Searching crystals that contain oxygen for a given density

Here is the search for a density of 3.925 g/cm³, within 0.200 g/cm³, among 12 crystals that contain oxygen. Each candidate was calculated in turn with PET-OMat-S in UPET 0.3.1.

Below is the mean atomic mass of each candidate, which was known beforehand.

```
candidate   structure  mean atomic mass (u)
HfTi2TaO8        Pmmm                    49
Ir3WO8           Immm                    74
Ta2MnFeO8          Cm                    50
CdCu3O4          P3m1                    46
GaInCu2O4       P-3m1                    47
MgCoO2             Cm                    29
Zn5CdO6          P3m1                    45
ZrTi3O8            Pm                    30
Li2CuMo2O8        P-1                    31
WGeO4          P4/mmm                    53
Mg3CdO4            Cm                    31
FeRuSb2O6        C2/m                    50
```

To choose, I relied on what earlier results show for crystals that contain oxygen: where the mean atomic mass is higher, the density is mostly higher too.

The first candidate was Ir3WO8, and its density came out as 10.932 g/cm³. Since the result was too high, I moved to a crystal with a lower mean atomic mass, Li2CuMo2O8 (31 u), and got 4.542 g/cm³. That is too high, so the next candidate needed a lower mean atomic mass: MgCoO2, with 29 u. It gave 3.905 g/cm³. Since this is within the tolerance, this crystal is the answer, found after three runs.